## Crystals that contain magnesium: which one has the wanted Debye temperature

We look for a Debye temperature of 338 K, within 10 K, among 9 crystals that contain magnesium. One crystal is calculated at a time. The method is SevenNet-l3i5, and the program is SevenNet. For every candidate, the mean atomic mass is already available. The list follows.

| candidate | structure | mean atomic mass (u) |
|---|---|---|
| MgZn5O6 | Cm | 37 |
| SrMg2Bi2 | P-3m1 | 111 |
| MgZn2Se3 | I-4m2 | 65 |
| MgZnF4 | I4_1md | 28 |
| MgZnAl4Se8 | F-43m | 59 |
| Mg3AlInO6 | R3m | 28 |
| Mg2Hg3O5 | Imm2 | 73 |
| MgZnGe4O10 | Amm2 | 34 |
| Mg2Bi3SbO12 | Cmm2 | 55 |

Earlier results for crystals that contain magnesium show a trend. Those with a higher mean atomic mass mostly have a lower Debye temperature. This trend guides the choice of candidates.

The first candidate is Mg3AlInO6. Its Debye temperature comes out as 540 K.

The result is above the target. The next candidate should have a higher mean atomic mass. That is MgZn2Se3, at 65 u, which gives 230 K.

From a straight line through the last two results, the mean atomic mass should be about 52 u. Mg2Bi3SbO12, with 55 u, is the nearest one left. It gives 408 K.

The last two results, joined by a straight line, suggest a mean atomic mass of about 59 u. MgZnAl4Se8 is nearest among those left, at 59 u. It gives 292 K.

The search ends here without a match. Based on the results so far and the rule that guided the search, the wanted crystal should have a mean atomic mass between 55 u and 59 u. None of the untried candidates falls in that range. The closest result was that of MgZnAl4Se8, at 292 K.